The mean nearest-neighbour distance of Si3Ge (P3m1) depends on the biaxial strain in the (0001) plane. We look for the biaxial strain in the (0001) plane that gives 2.349 Å, within 0.003 Å. For this we run Tersoff calculations in LAMMPS. The runs are limited to -3, -1.5, 0, +1.5 and +3 %.

A first run at 0 % gives 2.364 Å.

The result so far is too high. We know that stretching a crystal usually moves its atoms apart. So the next run uses -1.5 %. It gives 2.350 Å.

This result matches 2.349 Å within the tolerance. So the search is complete.